At which biaxial strain in the (0001) plane does the mean nearest-neighbour distance of TiTa2Nb3N6 (P3m1) come to 2.2039 Å, within 0.0020 Å? Calculations with PBEsol in VASP 6.6.1 answer this. The accessible settings are limited to -1.6, -0.8, 0, +0.8 and +1.6 %.

The first run, at 0 %, gives 2.1959 Å. Status: too low. Because stretching a crystal usually moves its atoms apart, the search moves to +0.8 %, which yields 2.2040 Å. The target of 2.2039 Å is met within tolerance, and the search stops here.